The volume per atom of CdZnS2 (P3m1) is to reach 22.6 Å³, within 0.1 Å³, by a suitable choice of biaxial strain in the (0001) plane. Calculations with PBEsol in GPAW 26.7.0 find it. Runs are possible only at 0, +1, +2 and +3 %.

At 0 %, the first run gives 21.8 Å³. So far the result is too low, and stretching a crystal usually gives it more volume. This points to +2 %, which gives 22.4 Å³. A straight line through the last two runs reaches the target at about +2.7 %. The nearest available setting is +3 %, which gives 22.6 Å³. Close enough to 22.6 Å³, within the tolerance. Done.